Calculations with PBEsol, carried out in Quantum ESPRESSO, are used to find the biaxial strain in the (001) plane at which CaS (rock salt) has a strain normal to the plane of −0.250 %, to within 0.050 %. At settings other than -1.5, -0.75, +0.75 and +1.5 %, no runs could be done.

Starting at −0.75 %, one obtains 0.252 %. It is known that a crystal that is stretched in a plane usually gets thinner across it. With the current value too high, the search therefore moves to +0.75 %, where the result is −0.248 %. The deviation from the target is now within the tolerance, and the search is concluded.